The question is which strain along [010] under uniaxial stress gives Cd8Te5Se3 (Pm) a mean nearest-neighbour distance of 2.7551 Å, within 0.0006 Å. It is answered by calculations with PBE, carried out in CP2K. Calculations are available only at the following settings: -3.6, -2.4, -1.2 and 0 %.

A first calculation at 0 % gives 2.7596 Å. As the result to date is too high, and because stretching a crystal usually moves its atoms apart, the search moves to −1.2 %. This gives 2.7569 Å. On a straight line through the two latest runs, the target falls at about −2.0 %. At −2.4 %, the nearest setting, the value is 2.7540 Å. Neither −2.4 % nor −1.2 %, which are neighbouring settings, gives a result within the tolerance, although the target of 2.7551 Å lies between their values. The better of the pair is −2.4 %, giving 2.7540 Å. Interpolating linearly, the target would be met at about −1.9 %.